## Locating a desired value of effective electron mass among crystals that contain phosphorus

Which of 9 crystals that contain phosphorus comes to an effective electron mass of 0.369 mₑ, within 0.020 mₑ, was determined through successive mBJ calculations in VASP 6.6.1, one candidate per run. The atomic positions and cell shapes had been optimized beforehand with r2SCAN. The table below lists the candidates together with their minimum direct gap, taken from earlier calculations.

```
candidate  structure  minimum direct gap (eV)
AgHgPS3           Cc                      1.9
Sr2ZnP2       I4/mmm                      1.8
In2AsP            Pm                      1.0
B3PN2           Imm2                      1.7
In3AsP2         Pmm2                      1.1
In4As3P        I-42m                      0.8
CsCdP         P4/nmm                      1.3
AlIn2P3         Imm2                      2.2
Zn2PHS5          P-1                      3.2
```

For crystals that contain phosphorus, earlier calculations indicate that the effective electron mass is mostly larger where the minimum direct gap is larger. The search made use of this. For In2AsP, the first crystal calculated, the effective electron mass is 0.077 mₑ. The value being too low, the search turns to CsCdP, which has a larger minimum direct gap (1.3 eV). Its calculated value is 0.309 mₑ. As the value is below the target, B3PN2 is chosen next for its larger minimum direct gap of 1.7 eV, and it gives 0.369 mₑ. Its result meets the target of 0.369 mₑ within the tolerance, which identifies it as the crystal sought.